## Selecting among sheets that contain chlorine by electron affinity

Among 9 sheets that contain chlorine, the search looks for one with an electron affinity of 3.280 eV, within 0.050 eV. Each candidate is calculated separately with PBEsol in VASP 6.6.1. Before these calculations, all structures had been relaxed with PBE. Earlier calculations give the band gap of each candidate, listed below.

| candidate | band gap (eV) |
|---|---|
| MnZnCl4 | 1.80 |
| LiBiCl4 | 2.81 |
| Mg2ZnCl6 | 4.66 |
| MgMnZn2Cl8 | 2.06 |
| MgZnCl4 | 4.43 |
| MgCdCl4 | 4.08 |
| Ca2ZnCl6 | 4.17 |
| MgBeCl4 | 5.85 |
| ZnCd2Cl6 | 3.90 |

Among sheets that contain chlorine, a larger band gap mostly goes with a smaller electron affinity, according to earlier results. This guides the choice of candidates.

For MnZnCl4, the first candidate, the result is 4.590 eV. Too high. The next candidate, ZnCd2Cl6, has a larger band gap of 3.90 eV and gives 4.031 eV. To lower the result, the search moves to a larger band gap, choosing Mg2ZnCl6 (4.66 eV). Its result is 3.292 eV. This crystal is the one that was looked for, and the search ends after three runs.